A target substitution energy sought within point defects in crystals that contain carbon

Which of 13 point defects in crystals that contain carbon has a substitution energy of 0.903 eV, to within 0.200 eV? Candidates are calculated one after another with PBEsol in the unnamed plane-wave code. The table below shows the change in volume per atom of each candidate, as obtained in earlier calculations.

```
candidate	crystal structure	defect	change in volume (%)
Sc4C3	I-43d	Y-doped, cell of 56 atoms	1.0
CaZnC2O6	R-3	B-doped, cell of 40 atoms	0.3
Mo2C	P-31m	N-doped, cell of 27 atoms	-0.3
Nb2WCN2	Amm2	Sb-doped, cell of 30 atoms	1.6
TaNb3C4	Pmm2	V-doped, cell of 32 atoms	-1.1
TaNb2C3	P2/m	Bi-doped, cell of 24 atoms	3.8
HfTi2CN2	Imm2	Nb-doped, cell of 30 atoms	0.8
Si5GeSnC	Cm	Al-doped, cell of 32 atoms	0.1
Ti3AlC	Pm-3m	Nb-doped, cell of 40 atoms	0.4
TiVC2	P4/mmm	Sc-doped, cell of 32 atoms	1.2
CsAgC2	P4_2/mmc	Si-doped, cell of 32 atoms	1.4
Si3C	Pm	In-doped, cell of 24 atoms	3.7
TiC	rock salt	S-doped, cell of 54 atoms	1.7
```

For point defects in crystals that contain carbon, previous results show a tendency for the substitution energy to be higher where the change in volume per atom is larger. This is used to guide the search.

The initial calculation, for N-doped Mo2C, returns −0.811 eV.

This lies below the target. With its larger change in volume per atom of 0.8 %, Nb-doped HfTi2CN2 is calculated next and gives 1.065 eV.

This is close enough to the target of 0.903 eV, and the search concludes with this crystal after two runs.